### Which pressure gives AlN (wurtzite) the wanted minimum direct gap

Using PBE in CP2K, I searched for the pressure at which AlN (wurtzite) has a minimum direct gap of 4.26 eV, to within 0.02 eV. The available runs cover 0, 2, 4 and 8 GPa and nothing in between.

My first calculation is at 0 GPa. It gives 4.09 eV. My first run used a setting at one end of the available range, and the value came out too low. That left only the settings on one side. I ran 4 GPa next, and it gave 4.26 eV. That is close enough, so no further runs were needed.